A target maximum zone-centre phonon frequency without LO shift among crystals of three elements

One at a time, 8 crystals of three elements are calculated with PET-MAD-S 1.6 in UPET 0.3.1 until one shows a maximum zone-centre phonon frequency without LO shift of 190.6 cm⁻¹, within 20.0 cm⁻¹.

Already known for each candidate is the mean atomic mass, given in the following table.

| candidate | mean atomic mass (u) |
|---|---|
| Cu2SnO3 (Imm2) | 49 |
| Ge5SnN8 (Pm) | 42 |
| Li3AuF4 (I4/mmm) | 37 |
| BaLaAu10 (Pmmm) | 187 |
| ZrWS2 (Pmm2) | 85 |
| AlAuTe2 (I-42d) | 120 |
| BaTiO3 (cubic perovskite) | 47 |
| SiGe5Sb8 (Pm) | 98 |

Earlier results for crystals of three elements show that those with a higher mean atomic mass mostly have a lower maximum zone-centre phonon frequency without LO shift, which guides the choice among these candidates.

For Ge5SnN8, the first candidate, the result is 934.8 cm⁻¹. Next, because the value is too high, comes BaLaAu10, whose mean atomic mass of 187 u is higher. Its result is 145.6 cm⁻¹. Too low a result calls for a lower mean atomic mass, and AlAuTe2, with 120 u, gives 307.6 cm⁻¹. No crystal was found. According to the guiding rule and the values computed so far, the wanted structure should have a mean atomic mass between 120 u and 187 u, but no untried candidate has a value in that range. The closest result was the 145.6 cm⁻¹ obtained for BaLaAu10.